At which biaxial strain in the (001) plane does the volume per atom of HfNiSi (half-Heusler) reach 15.33 Å³, within 0.02 Å³? PBEsol calculations in Quantum ESPRESSO 7.5 are used to find out. No settings other than -2.25, -1.5, -0.75 and 0 % can be run.

A first calculation at 0 % returns 15.76 Å³. The value so far is too high. Since stretching a crystal usually gives it more volume, the next run uses -1.5 %, which gives 15.46 Å³.

The last two runs, joined by a straight line, point to about -2.15 %. At -2.25 %, the nearest setting available, the result is 15.32 Å³. This meets the target within the tolerance, which ends the search.

Table of all runs in chronological order:

```
strain (%),volume per atom (Å³)
0,15.76
-1.5,15.46
-2.25,15.32
```